### Which of the crystals of space group P-6m2 reaches the target longitudinal speed of sound

The study searches 9 crystals of space group P-6m2 for one with a longitudinal speed of sound of 5.41 km/s, within 0.10 km/s. We compute the longitudinal speed of sound for one candidate after another, using PET-OMat-S in UPET. Each candidate already has a calculated volume per atom, shown in the table.

| candidate | volume per atom (Å³) |
|---|---|
| Hf2W3N5 | 10.94 |
| Al2AgPdSn2 | 20.98 |
| ZnCo4Pb | 13.59 |
| BaYSiH | 25.24 |
| TiTaCo6 | 11.76 |
| Fe3Pd | 11.59 |
| TaNb3N4 | 10.89 |
| TiGa2Ag | 16.83 |
| TiMo2N3 | 9.98 |

The search draws on earlier results for crystals of space group P-6m2, in which the longitudinal speed of sound is mostly lower where the volume per atom is larger. The search starts with Hf2W3N5 and yields 5.79 km/s. Since the value lies above the target, we choose a larger volume per atom and calculate TiTaCo6 (11.76 Å³), which gives 5.64 km/s. The result exceeds the target. We therefore pick ZnCo4Pb, whose volume per atom is larger at 13.59 Å³, and obtain 4.00 km/s. The screening stops at this point. For the target of 5.41 km/s, the results so far and the guiding rule call for a volume per atom between 11.76 Å³ and 13.59 Å³. None of the candidates still untried lies in that interval. Of the crystals computed, TiTaCo6 comes closest, with 5.64 km/s.